Which of 11 crystals of space group P-43m that contain sulfur has a bulk modulus of 59.7 GPa, within 1.0 GPa? We calculate the bulk modulus for one candidate at a time, using Stillinger-Weber in LAMMPS. Below is the mean nearest-neighbour distance of each candidate. These numbers are from earlier calculations.

| candidate | mean nearest-neighbour distance (Å) |
|---|---|
| Cd3HgS4 | 2.5284 |
| Hg4SeS3 | 2.5519 |
| Cd4Se3S | 2.5736 |
| Zn3CdS4 | 2.3765 |
| Zn4SeS3 | 2.3736 |
| Hg4Te3S | 2.6520 |
| Cd4TeS3 | 2.5785 |
| CdHg3S4 | 2.5314 |
| Hg4Se3S | 2.5812 |
| ZnCd3S4 | 2.4393 |
| Cd4Te3S | 2.6601 |

Among crystals of space group P-43m that contain sulfur, a larger mean nearest-neighbour distance mostly goes with a lower bulk modulus. This is known from earlier results. It guided my choice.

For Cd4Se3S, the first candidate, we get 55.3 GPa.

The result is below the target. The next candidate should have a smaller mean nearest-neighbour distance. We choose CdHg3S4, at 2.5314 Å. It gives 66.6 GPa.

Fitting a straight line to the last two results, we expect the target at a mean nearest-neighbour distance of about 2.5572 Å. The best match left is Hg4SeS3, with 2.5519 Å. This gives 63.7 GPa.

At this point no candidate is left to try in the expected range. The search rule and the earlier results put the mean nearest-neighbour distance of the wanted crystal between 2.5519 Å and 2.5736 Å. The closest we found was Hg4SeS3, at 63.7 GPa. The search ends without a crystal that fits.